For BaVSe3 (P6_3/mmc), we look for the biaxial strain in the (0001) plane that brings the density of states near the Fermi level to 0.61 states/eV per atom, allowing a deviation of 0.01 states/eV per atom, and we do so by running PBE calculations in GPAW. The calculations, however, can be carried out only at -3, -1.5, 0, +1.5 and +3 %, so any answer has to come from among these settings.

Our first run is made at -1.5 % and returns 0.67 states/eV per atom. That lies above the target. With only one run we do not yet know which way to move, so we add a run at -3 %, which yields 0.61 states/eV per atom. Since this is within the tolerance of the target, the search ends at this point.